Which of 11 copper-doped crystals has a substitution energy of 1.54 eV, within 0.06 eV? To answer this, we calculated the substitution energy of the candidates one at a time, with PET-OMat-S in UPET.

The distance to the site's neighbours of each candidate is known from earlier calculations and is listed in the table below.

```
candidate   crystal structure                      defect  mean distance to neighbours (Å)
Ru                        fcc  Cu-doped, cell of 27 atoms                             2.72
Zn6TeS5                  P3m1  Cu-doped, cell of 36 atoms                             2.34
HfO2                   Pca2_1  Cu-doped, cell of 24 atoms                             2.18
Co3IrSi4                   R3  Cu-doped, cell of 32 atoms                             2.58
TiCoNiSi6                P3m1  Cu-doped, cell of 36 atoms                             2.38
Pd2Si                   P-62m  Cu-doped, cell of 27 atoms                             2.46
Zn3Cd3TeS5               P3m1  Cu-doped, cell of 36 atoms                             2.40
Zn2TeS                    R3m  Cu-doped, cell of 28 atoms                             2.47
Co                        fcc  Cu-doped, cell of 27 atoms                             2.51
Ir                        fcc  Cu-doped, cell of 27 atoms                             2.74
InAg                  WC type  Cu-doped, cell of 36 atoms                             3.11
```

For copper-doped crystals, previous results indicate that the substitution energy tends to be lower where the distance to the site's neighbours is larger, and the choice of the next candidate followed this trend.

For Cu-doped Ru, the first candidate, the substitution energy turned out to be 0.56 eV. With the value below the target, we moved to Cu-doped Co3IrSi4, whose distance to the site's neighbours of 2.58 Å is smaller, and found 1.52 eV. The search therefore stopped with this crystal as the one being looked for.